Films that contain indium: looking for a given surface energy

Our goal is a surface energy of 0.330 J/m², within 0.050 J/m², among 13 films that contain indium. We run PET-MAD-S 1.6 in UPET on one candidate at a time. The table below lists the mean nearest-neighbour distance of each candidate, taken from earlier calculations.

| candidate | crystal structure | film | mean nearest-neighbour distance (Å) |
|---|---|---|---|
| Sc3InN4(11-20) | R-3m | 4.9 Å | 2.155 |
| AlIn2SbP2(11-20) | P-3m1 | 7.6 Å | 2.550 |
| AlIn2N3(100) | Cmc2_1 | 15.4 Å | 1.969 |
| Sc2InN3(010) | Immm | 6.8 Å | 2.233 |
| Al2In(10-10) | CdI2 type | 13.3 Å | 2.809 |
| Al3In2SbAs4(11-20) | R3m | 8.4 Å | 2.496 |
| ZnAlInS4(11-20) | R3m | 9.9 Å | 2.324 |
| Al2In3As2P3(11-20) | R3m | 8.2 Å | 2.443 |
| InSb2P3(11-20) | P-6m2 | 6.9 Å | 2.494 |
| GaIn4As3P2(100) | Imm2 | 4.2 Å | 2.494 |
| InAuSn(110) | I4mm | 11.6 Å | 2.785 |
| InAs(10-10) | wurtzite | 15.1 Å | 2.617 |
| Al4InAs3P2(11-20) | R3m | 4.0 Å | 2.359 |

The choice is guided by what earlier results show for films that contain indium: where the mean nearest-neighbour distance is larger, the surface energy is mostly lower.

First we calculate ZnAlInS4(11-20) and get 0.466 J/m². Too high. We pick Al4InAs3P2(11-20), whose mean nearest-neighbour distance is larger at 2.359 Å, and obtain 0.638 J/m². The result for Al4InAs3P2(11-20) breaks the rule of thumb, a reminder that the mean nearest-neighbour distance is not the only factor. The search continues. Since the result is too high, the next candidate should have a larger mean nearest-neighbour distance. We take Al2In3As2P3(11-20) (2.443 Å) and get 0.664 J/m². The result for Al2In3As2P3(11-20) breaks the rule of thumb, a reminder that the mean nearest-neighbour distance is not the only factor. The search continues. We are above the target. The next crystal, AlIn2SbP2(11-20), has a larger mean nearest-neighbour distance (2.550 Å) and gives 0.321 J/m². This crystal meets the target of 0.330 J/m² within the tolerance, so we stop after four runs.